Tuning the lattice parameter a of Pb2TeSe (P4/mmm) by share of Se replaced by S

I need the share of Se replaced by S at which Pb2TeSe (P4/mmm) has a lattice parameter a of 4.4270 Å, with a tolerance of 0.0030 Å. To find it I ran PBEsol calculations in the unnamed code at several settings. My runs are limited to 0, 25, 50, 75 and 100 %.

The first run, at 50 %, gives 4.4155 Å. Too low. A single run gives no direction, so I added a run at 100 % and got 4.3863 Å. A straight line through the last two runs reaches the target at about 30 %. The nearest available setting is 25 %, which gives 4.4283 Å. The result is within tolerance of the target, so no further runs are needed. Total: three runs.